The question here: at what pressure does the longitudinal speed of sound of ZnTe (zinc blende) reach 3.986 km/s, within 0.020 km/s? We answer it with PET-OMAD-S calculations in UPET. Only the settings 0, 1.5, 3 and 4.5 GPa can actually be computed here.

The first run, at 0 GPa, gives 3.749 km/s. We started at the edge of the range and landed too low. From here the search can only go one way, so we try 1.5 GPa. This gives 3.823 km/s.

Going by a straight line through the two latest runs, the target sits at about 4.8 GPa. We run at 4.5 GPa and obtain 4.038 km/s. Between 1.5 GPa and 4.5 GPa lies the answer, so we go to 3 GPa next. The result is 3.955 km/s. Neither 3 GPa nor 4.5 GPa gives a result within the tolerance, although the target of 3.986 km/s lies between them. Of the two, 3 GPa comes closest with 3.955 km/s. Drawing a straight line between the two results, we would reach the target at about 3.6 GPa.

The following table gathers the runs discussed above and keeps the order in which they were run.

| pressure (GPa) | longitudinal speed of sound (km/s) |
|---|---|
| 0 | 3.749 |
| 1.5 | 3.823 |
| 4.5 | 4.038 |
| 3 | 3.955 |